Pressure as a means of setting the density of GaBAs2 (R3m)

This study seeks the pressure that brings the density of GaBAs2 (R3m) to 5.244 g/cm³, within 0.030 g/cm³, by means of PBE calculations with GPAW. Calculations could be carried out only at 0, 3, 6 and 12 GPa.

An initial calculation at 0 GPa yields 5.087 g/cm³. The current value is too low. As pressure raises the density, the appropriate next setting is 6 GPa, for which the calculation returned 5.417 g/cm³. A straight line through the last two runs reaches the target at approximately 2.9 GPa. The nearest available setting, 3 GPa, gives 5.261 g/cm³. With this result inside the tolerance, the search is complete after three runs in total.